### Adjusting shear strain between [010] and [001] to obtain a given mean nearest-neighbour distance for HfTiN2 (Pmmn)

At which shear strain between [010] and [001] does the mean nearest-neighbour distance of HfTiN2 (Pmmn) reach 2.1752 Å, within 0.0020 Å? Calculations with PBE in CP2K are used to answer this. Calculations are available at 0, +1.2, +2.4 and +3.6 % and at no other settings.

Starting at +2.4 % gives a value of 2.1639 Å. Too low as it stands, the result leaves open which direction to take, so a second calculation follows at +3.6 %. It yields 2.1530 Å. Fitting a straight line to the last two runs gives an estimate of about +1.2 % for the target. With +1.2 % as the nearest available setting, the result is 2.1753 Å. This lies within the tolerance of the target, and the search ends after three runs.